# Finding a crystal with a chosen maximum zone-centre phonon frequency without LO shift among crystals of space group P-6m2 that contain iridium

The task is to find, among 13 crystals of space group P-6m2 that contain iridium, one with a maximum zone-centre phonon frequency without LO shift of 399.34 cm⁻¹ (within 9.00 cm⁻¹). Candidates are calculated one by one using PET-OMAD-S in UPET. The mean atomic mass of every candidate is already known and listed below.

\begin{tabular}{lr}
\hline
candidate & mean atomic mass (u) \\
\hline
GaIr2Pb & 165.3 \\
GaIr2Bi & 165.8 \\
Al6RhIr & 57.1 \\
NiIr3 & 158.8 \\
NbIr6Mo & 167.8 \\
NiIr11 & 181.1 \\
Pt6RhIr & 183.2 \\
CuIr3 & 160.1 \\
TaNbIr6 & 178.4 \\
NiIrRu2 & 113.3 \\
PtIr3 & 192.9 \\
Cu6RhIr & 84.6 \\
Al3Cu3Ir2 & 82.0 \\
\hline
\end{tabular}

In earlier results for crystals of space group P-6m2 that contain iridium, the maximum zone-centre phonon frequency without LO shift was mostly lower where the mean atomic mass was higher. This helps decide which candidate to try.

1. We start with Al6RhIr and get 413.59 cm⁻¹.
2. The result is too high. We move to Al3Cu3Ir2, whose mean atomic mass is higher at 82.0 u, and get 398.98 cm⁻¹.

This is the one. No further candidates are needed.